At which biaxial strain in the (0001) plane does ZnCd3S4 (P3m1) have a mean nearest-neighbour distance of 2.4209 Å, to within 0.0020 Å? We address this with LDA calculations in GPAW 26.7.0. Calculations could be carried out at -2.4, -1.2, 0, +1.2 and +2.4 % and at no other settings.

A first calculation at +2.4 % returns 2.4322 Å. The value obtained so far is too high. Since stretching a crystal usually moves its atoms apart, the search moves to 0 %. This run gives 2.4129 Å.

By a linear estimate, the target lies at roughly +1.0 %. The run is made at +1.2 %, the nearest available setting. It returns 2.4222 Å. This is close enough to the target value of 2.4209 Å. The search therefore ends.

For reference, every run from this screening is given below. The rows follow the order of execution.

```
strain (%)  mean nearest-neighbour distance (Å)
2.4                                      2.4322
0                                        2.4129
1.2                                      2.4222
```